Picking one of the crystals of two elements by its formation energy

Which of 10 crystals of two elements reaches a formation energy of -0.9961 eV/atom, within 0.0500 eV/atom? We compute candidates one by one using revPBE in ABINIT 10.8.3. The mean nearest-neighbour distances of the candidates come from earlier calculations and are listed below.

```
candidate           mean nearest-neighbour distance (Å)
SiO2 (rutile)                                     1.774
TaN (WC type)                                     2.242
BeAl (R-3m)                                       2.523
CaSi2 (R-3m)                                      2.623
YZr3 (Cu3Au type)                                 3.303
NbP (NiAs type)                                   2.555
BeAl (WC type)                                    2.570
CaSi2 (CdI2 type)                                 2.625
VN (WC type)                                      2.071
ScZr3 (Cu3Au type)                                3.228
```

Within crystals of two elements, earlier results show that a larger mean nearest-neighbour distance mostly means a higher formation energy. The search relies on this rule for these crystals only. ScZr3 goes first, with a formation energy of 0.0328 eV/atom. That is too high, so we move to a crystal with a smaller mean nearest-neighbour distance: CaSi2 (R-3m), at 2.623 Å. It gives -0.3648 eV/atom. Above target, so a smaller mean nearest-neighbour distance is next: TaN (2.242 Å) gives -1.0102 eV/atom. That settles it. This crystal is the one sought, found after three runs.